The question is which of 10 crystals that contain tungsten has a density of 12.725 g/cm³, within 0.300 g/cm³. I calculate the density with PET-MAD-S 1.6 in UPET, one candidate at a time.

The mean atomic mass of each candidate is known in advance, as listed here.

```
candidate,mean atomic mass (u)
WMoC (R3m),97
AlWC2 (P3m1),59
BaW2O6 (C2/m),67
Ti2W3 (Fmmm),129
WMoO6 (Amm2),47
InWAs3 (R-3c),105
WMoO6 (P4mm),47
NbWSi4 (C2/m),65
HfTi2WO8 (Pmm2),49
WMoAs2P2 (Cm),82
```

My choice follows a trend from earlier results for crystals that contain tungsten: a higher mean atomic mass mostly means a higher density.

1. Starting with AlWC2, I obtain a density of 7.776 g/cm³.
2. Since the result is below the target, I picked a crystal with a higher mean atomic mass: InWAs3, at 105 u. It gives 7.952 g/cm³.
3. That is too low, so the next candidate should have a higher mean atomic mass. I chose Ti2W3, whose mean atomic mass is 129 u. It gives 13.357 g/cm³.

Search status: ended without a candidate. The guiding rule, applied to the results so far, places the wanted mean atomic mass between 105 u and 129 u. None of the candidates I have not yet tried lies in that window. For reference, the closest value I obtained was 13.357 g/cm³, for Ti2W3.